**Searching crystals of three elements for a target minimum direct gap**

Among 11 crystals of three elements, we want one whose minimum direct gap is 2.881 eV, within 0.100 eV. The minimum direct gap is calculated for each candidate in turn, with PBEsol in VASP. Earlier calculations give the following formation energy for each candidate.

```
candidate                  formation energy (eV/atom)
Sc2Sn2O7 (C2/m)                                 −2.47
Mg2Hg3Te5 (Imm2)                                −0.40
NbCuS3 (R3c)                                    −0.61
HfGeO3 (R3m)                                    −2.59
LuTeF (R-3m)                                    −2.43
Al4As3P (Amm2)                                  −0.46
ZnCd3Te4 (P-43m)                                −0.38
SrHfS3 (cubic perovskite)                       −1.73
BaW2Se6 (C2/m)                                  −0.61
Os2Sb2O7 (Fd-3m)                                −1.11
TiGeO4 (Cmmm)                                   −2.46
```

Earlier results for crystals of three elements show that a higher formation energy mostly goes with a smaller minimum direct gap. We use that to guide the choice.

First up is TiGeO4, with a minimum direct gap of 1.214 eV.

The result is below target, so a lower formation energy is called for. HfGeO3 has −2.59 eV/atom and comes out at 3.580 eV.

The result is above target, so a higher formation energy is called for. Sc2Sn2O7 has −2.47 eV/atom and comes out at 2.920 eV.

That matches the target of 2.881 eV, and the search ends with this crystal.